Which of the crystals that contain arsenic reaches a chosen density

Which of 13 crystals that contain arsenic has a density of 5.47 g/cm³, within 0.08 g/cm³? We calculate the density with PET-MAD-S 1.6 in UPET 0.3.1, one candidate at a time. The table below gives the known mean atomic mass of each candidate.

| candidate | mean atomic mass (u) |
|---|---|
| LuAgAs4O12 (P-1) | 43 |
| Zn2Pb2As3P (R3m) | 100 |
| Al2InSb2As (Cm) | 81 |
| Al2In2Sb2AsP (Pmm2) | 79 |
| In5As4P (Imm2) | 90 |
| Mg2As2O7 (C2/m) | 28 |
| CaCdAsI (Pmm2) | 89 |
| InB5Sb4As2 (P3m1) | 67 |
| GaIn4BAs3P3 (Cm) | 71 |
| Al3Ga3Bi2Sb3As (Cm) | 96 |
| Al3Ga2As2P3 (Imm2) | 46 |
| In4SbAs3 (P-43m) | 101 |
| Al5GaAs6 (Pmm2) | 55 |

The choice of candidates draws on earlier results for crystals that contain arsenic: within this group, a higher density mostly accompanies a higher mean atomic mass. We begin with Al2InSb2As, which gives 4.68 g/cm³. Too low a value calls for a higher mean atomic mass. With 101 u, In4SbAs3 fits, and its calculation yields 5.58 g/cm³. The last two results, joined by a straight line, point to a mean atomic mass of about 99 u. Of the candidates left, Zn2Pb2As3P (100 u) comes closest, and its calculation returns 6.40 g/cm³. Here Zn2Pb2As3P departs from the expected trend and moves away from the target, so more than the mean atomic mass matters. The search continues. We are above the target and move to CaCdAsI, whose mean atomic mass of 89 u is lower. This gives 3.85 g/cm³. From a linear estimate through the last two points, the target requires a mean atomic mass near 96 u. The nearest remaining candidate is Al3Ga3Bi2Sb3As, at 96 u, which gives 5.49 g/cm³. This crystal matches the target 5.47 g/cm³ and ends the search after five runs.